## Determination of the biaxial strain in the (001) plane at which ScPO4 (I4_1/amd) attains a specified mean nearest-neighbour distance

The aim is a mean nearest-neighbour distance of 1.640 Å (tolerance 0.001 Å) for ScPO4 (I4_1/amd), to be reached by adjusting the biaxial strain in the (001) plane. All runs are carried out with VASP at the PBEsol level. No settings other than -1, -0.5, 0, +0.5 and +1 % are available for runs.

The initial run is carried out at 0 % and gives 1.646 Å.
Because stretching a crystal usually moves its atoms apart, a value that is too high indicates on which side the search should continue. Accordingly, -1 % is tried next, and 1.640 Å is obtained.
The target of 1.640 Å is thus reached within the tolerance, and the search ends here.